At which strain along [0001] under uniaxial stress does the minimum direct gap of BiTeCl (P6_3mc) reach 1.04 eV, within 0.01 eV? To answer this, we ran rVV10 calculations in the unnamed code. Runs exist for -0.75, 0, +0.75 and +1.5 % and for no other settings.

A first calculation at 0 % comes out at 1.01 eV. Too low so far. To see which way the value moves, we add a run at +1.5 %, which gives 1.07 eV.

A straight line through the last two runs reaches the target at about +0.75 %. The nearest available setting is +0.75 %, which gives 1.04 eV. It is within the tolerance, so the search is done after three runs.